For TiW (Cmmm), the goal is a mean nearest-neighbour distance of 2.6480 Å within 0.0020 Å, and the thickness of a film with (100) faces that gives it is sought through PBEsol calculations in Quantum ESPRESSO. Only the settings 4.7, 6.3, 7.8 and 9.4 Å were available for the runs.

Starting at 7.8 Å, the calculation gives 2.6237 Å.

This is too low, and one run does not show which way to go, so a second run is made at 4.7 Å. It gives 2.6064 Å.

Reversing direction, the next run is made at 9.4 Å and gives 2.6486 Å.

That result lies close enough to 2.6480 Å, so no further run is needed.